# Uniaxial stress of Al4InSbAs4 (Imm2) as a function of strain along [100] under uniaxial stress

This search finds the strain along [100] under uniaxial stress that brings the uniaxial stress of Al4InSbAs4 (Imm2) to 1.004 GPa, with a tolerance of 0.200 GPa. All runs were done with MACE-MPA-0 in MACE. Keep in mind that the calculations are available at -2.4, -1.2, +1.2 and +2.4 % and at no other settings.

The first run, at -1.2 %, gives -0.941 GPa.

At this point the result is too low. It is known that more stretching needs more tensile stress. Following that, the next run uses +1.2 %, and the value there is 0.911 GPa. This is acceptably close to the target of 1.004 GPa, so the search is complete.